### Screening crystals of space group I4mm for a target product of resistivity and mean free path

Which of 11 crystals of space group I4mm has a product of resistivity and mean free path of 21.0 ×10⁻¹⁶ Ω m², to within 0.6 ×10⁻¹⁶ Ω m²? To answer this, the product of resistivity and mean free path is calculated candidate by candidate with PBEsol, using the unnamed code. For each candidate, the volume per atom is already known from previous calculations, as the table shows.

| candidate | volume per atom (Å³) |
|---|---|
| CaIrSi3 | 17.094 |
| BaAl2AuGe | 21.799 |
| LaRhSi3 | 17.602 |
| Ti2VC2N | 9.299 |
| TiWGe | 15.179 |
| TiTaWC3 | 10.365 |
| InNiCu | 13.840 |
| BaCuGe3 | 20.477 |
| LaGa3Pt | 19.612 |
| Nb2VCN2 | 10.099 |
| HfTaNbN3 | 10.824 |

For crystals of space group I4mm, earlier results indicate that a larger volume per atom mostly comes with a larger product of resistivity and mean free path, so the next candidate is picked accordingly.

We begin with InNiCu, and the calculation gives 7.7 ×10⁻¹⁶ Ω m². The result is below the target, so we continue with BaAl2AuGe, a candidate with a larger volume per atom (21.799 Å³), and obtain 23.0 ×10⁻¹⁶ Ω m². The straight line through the last two results hits the target near 20.759 Å³ in volume per atom. Of the crystals left, BaCuGe3 is nearest, with 20.477 Å³. It comes out at 21.2 ×10⁻¹⁶ Ω m². With this value inside the tolerance, the crystal sought has been found, and the search ends after three runs.